**Search for a target band gap among films with (100) faces**

The aim is to find, among 10 films with (100) faces, one with a band gap of 1.644 eV to within 0.080 eV. Candidates are calculated one after another using HSE06 in the unnamed code. Values of the mean nearest-neighbour distance, taken from earlier calculations, are shown for every candidate in the table.

\begin{tabular}{lrrr}
\hline
candidate & crystal structure & film & mean nearest-neighbour distance (Å) \\
\hline
MgZn2Hg2Te5(100) & I-4m2 & 4.5 Å & 2.6573 \\
LaZnPO(100) & P4/nmm & 10.0 Å & 2.3493 \\
ZnGeO3(100) & Pnma & 5.1 Å & 1.8457 \\
Zn2GeSnAs4(100) & I-4 & 11.5 Å & 2.4508 \\
GeSn4Te5(100) & I4 & 9.8 Å & 2.8803 \\
Ag3PSe4(100) & Pmn2\_1 & 11.8 Å & 2.3629 \\
CdSn4Se5(100) & I4/m & 9.3 Å & 2.7327 \\
Mg2Zn2HgSe5(100) & I-4m2 & 4.1 Å & 2.4433 \\
Ca2SnO4(100) & Pbam & 14.3 Å & 2.1258 \\
Mg2InCuS4(100) & I-42m & 11.2 Å & 2.3926 \\
\hline
\end{tabular}

Previous results show a trend within films with (100) faces: a larger mean nearest-neighbour distance mostly goes with a smaller band gap. The search uses this to choose.

As a starting point, CdSn4Se5(100) is calculated, giving a band gap of 1.017 eV.

A smaller mean nearest-neighbour distance is needed after this low result, and Zn2GeSnAs4(100), at 2.4508 Å, is calculated next, giving 0.882 eV.

For Zn2GeSnAs4(100), the result departs from the target instead of approaching it, so the mean nearest-neighbour distance alone does not decide the outcome. The search goes on. Because the last result is too low, Ca2SnO4(100) is chosen next for its smaller mean nearest-neighbour distance, 2.1258 Å. It yields 3.069 eV.

The last two results, on a straight line, point to a mean nearest-neighbour distance near 2.3376 Å. Among the candidates not yet calculated, LaZnPO(100) (2.3493 Å) lies nearest and gives 1.682 eV.

Since its value falls within the tolerance, this crystal is the one sought.